For TaVSe4 (Cmmm), we want the strain along [001] under uniaxial stress that gives a maximum atomic spin moment of 1.620 μB within 0.005 μB. Calculations with PBE in GPAW settle this. We can run the calculations at -1.5, -0.75, 0, +0.75 and +1.5 %, and at no other settings.

The first run, at 0 %, gives 1.594 μB. Too low so far, and with one point the direction is unknown. The run at −1.5 % gives 1.532 μB. A linear estimate from the last two runs puts the target near +0.63 %. We run at +0.75 %, the closest setting available, and get 1.618 μB. That is close enough to the target of 1.620 μB, and the search stops.